Using PBEsol in VASP 6.6.1, we calculate the substitution energy of 12 sodium-doped crystals that contain nitrogen one at a time until one comes to 4.552 eV, within 0.200 eV.

From earlier calculations, the candidates have these values of distance to the site's neighbours:

| candidate | crystal structure | defect | mean distance to neighbours (Å) |
|---|---|---|---|
| Zr3HfC3N | R3m | Na-doped, cell of 32 atoms | 2.40 |
| HfTiN | Cmmm | Na-doped, cell of 24 atoms | 2.30 |
| Si2N2O | Cmc2_1 | Na-doped, cell of 30 atoms | 2.33 |
| HfTi3C3N | R3m | Na-doped, cell of 32 atoms | 2.30 |
| Hf2TaNbN4 | P-6m2 | Na-doped, cell of 32 atoms | 2.29 |
| TaWMoN3 | P3m1 | Na-doped, cell of 24 atoms | 2.29 |
| HfTi2N3 | P-3m1 | Na-doped, cell of 24 atoms | 2.26 |
| ZrTi2N3 | I4/mmm | Na-doped, cell of 30 atoms | 2.27 |
| CaMgC2N4 | C2/m | Na-doped, cell of 32 atoms | 2.46 |
| ZrHfCN | R3m | Na-doped, cell of 28 atoms | 2.39 |
| HfMoN2 | P-6m2 | Na-doped, cell of 36 atoms | 2.31 |
| ZrHfN2 | P-6m2 | Na-doped, cell of 36 atoms | 2.35 |

Among sodium-doped crystals that contain nitrogen, a larger distance to the site's neighbours has mostly gone together with a higher substitution energy in earlier results, and we use this to choose.

For the first candidate, Na-doped Zr3HfC3N, the calculation gives 5.341 eV. Too high. The next candidate, Na-doped ZrHfCN, has a smaller distance to the site's neighbours (2.39 Å) and gives 4.503 eV. Since the result lies within the tolerance, this is the crystal sought and no further candidates need checking.